### Finding the pressure that gives AlGaIn2O6 (R3) the wanted mean nearest-neighbour distance

At which pressure does the mean nearest-neighbour distance of AlGaIn2O6 (R3) reach 1.9642 Å, within 0.0020 Å? I answer this question with MACE-MPA-0 calculations in MACE. I can only run the calculation at the following settings: 0, 3, 6, 9 and 12 GPa.

I start with a run at 0 GPa and obtain 1.9724 Å.
My result is too high at this point. Since pressure usually brings the atoms closer together, the next setting should be 6 GPa. It gives 1.9545 Å.
The linear estimate from the last two runs puts the target at about 2.7 GPa. The nearest setting I can use is 3 GPa, and there I get 1.9633 Å.
That meets the tolerance, and the search is complete.